Exercise: search 12 films with (010) faces for a net spin moment per atom of 0.514 μB. The tolerance is 0.080 μB. We calculate one candidate at a time with PBEsol in SIESTA 5.4.2. The geometries used here come from an earlier relaxation with PBE. We already know the density of states near the Fermi level for every candidate from earlier calculations. They are collected in the following table.

| candidate | crystal structure | film | DOS within 0.2 eV of the Fermi level (states/eV per atom) |
|---|---|---|---|
| CoNiCu(010) | Imm2 | 7.2 Å | 1.280 |
| TiVO4(010) | Cmmm | 6.6 Å | 0.252 |
| Na2CoRuO4(010) | C2/m | 7.6 Å | 0.505 |
| ZrTiCrN3(010) | Imm2 | 8.8 Å | 0.325 |
| Fe4Ni(010) | Fmmm | 6.0 Å | 0.969 |
| FeCo(010) | P2_1/m | 4.0 Å | 0.954 |
| MnFeCo2(010) | Immm | 6.1 Å | 1.043 |
| TiV3O8(010) | Immm | 9.7 Å | 0.294 |
| FeCoB2(010) | Pmc2_1 | 3.9 Å | 0.950 |
| Fe3CoNi2(010) | C2/m | 5.4 Å | 1.132 |
| CrNiTe2(010) | Imm2 | 11.4 Å | 0.722 |
| VNi2(010) | Immm | 3.6 Å | 1.544 |

We can use a trend found in earlier results for films with (010) faces. In these crystals, the net spin moment per atom is mostly larger where the density of states near the Fermi level is higher. That guides our choice.

The search begins with CrNiTe2(010), which gives 0.835 μB.

That value is too high. A lower density of states near the Fermi level should help, so we try Na2CoRuO4(010) (0.505 states/eV per atom). The result is 0.550 μB.

That is close enough to 0.514 μB. This crystal is our answer.